Looking through crystals that contain sulfur for the right effective hole mass

We have 15 crystals that contain sulfur and want one whose effective hole mass is 0.47 mₑ, give or take 0.02 mₑ. The effective hole mass is calculated with PBE in Quantum ESPRESSO 7.5, one candidate at a time. From previous calculations we know the band gap for every candidate. Here they are:

| candidate | band gap (eV) |
|---|---|
| AgBS2 (I-42d) | 2.1 |
| Cd5HgSe3S3 (Pm) | 0.4 |
| MgPb2SeS2 (P3m1) | 0.6 |
| Na2S (P6_3/mmc) | 1.7 |
| Mg2Cd3SeS4 (R3m) | 1.5 |
| MgZnCd2Se2S2 (Fmm2) | 1.2 |
| Y2Se2S (P-6m2) | 0.9 |
| Zr3HfS8 (P1) | 0.8 |
| Sc2SO2 (I4/mmm) | 1.7 |
| InHgAsS3 (Cc) | 0.9 |
| Mg2Zn3Se2S3 (R3m) | 1.5 |
| ZnHgS2 (P3m1) | 0.3 |
| Zn4TeSeS2 (Cm) | 0.9 |
| Mg4TeSe2S (I-42m) | 2.4 |
| Y2Te2S (P-6m2) | 0.8 |

We lean on earlier results for crystals that contain sulfur, in which a larger band gap mostly goes together with a larger effective hole mass.

1. First up is Y2Se2S, with an effective hole mass of 0.30 mₑ.
2. The result is below the target, so the next pick has a larger band gap. That is Mg2Cd3SeS4, with 1.5 eV, and it gives 0.46 mₑ.

With that, we have found the crystal we wanted, and no further candidates need checking.